I looked for a crystal among 13 crystals that contain zirconium whose electron mean free path at 300 K is 7.3 nm to within 0.4 nm, computing one at a time with PBEsol in the unnamed plane-wave code.

Previous calculations provide the Fermi velocity for each candidate, listed below.

```
candidate,mean Fermi velocity (×10⁵ m/s)
ZrAl (Cmcm),3.93
ZrTiC2 (P4/mmm),4.83
ZrNbN2 (P-6m2),4.32
ZrHfC2 (R-3m),5.76
ZrTaN2 (P-6m2),4.62
ZrTiIrMo (F-43m),3.65
LuZrN2 (R-3m),8.40
ZrAlCu2 (Heusler),7.18
ZrS (NiAs type),3.83
ZrMoN (P3m1),5.68
ScZr3 (Cu3Au type),3.54
ZrNbC2 (P4/mmm),6.70
Zr2CN (R3m),4.48
```

Going by past results for crystals that contain zirconium, those with a higher Fermi velocity mostly show a longer electron mean free path at 300 K, and the candidate is chosen accordingly. First candidate ZrS, result 8.6 nm. Above the target. A lower Fermi velocity is tried with ScZr3 (3.54 ×10⁵ m/s), which gives 2.0 nm. As the value fell short of the target, ZrTiIrMo, whose Fermi velocity is higher at 3.65 ×10⁵ m/s, was calculated next and gave 4.6 nm. The search stops here with no candidate found. Both the data so far and the guiding rule point to a Fermi velocity between 3.65 ×10⁵ m/s and 3.83 ×10⁵ m/s. No untried crystal has one in that range. The closest after three runs was the value for ZrS, 8.6 nm.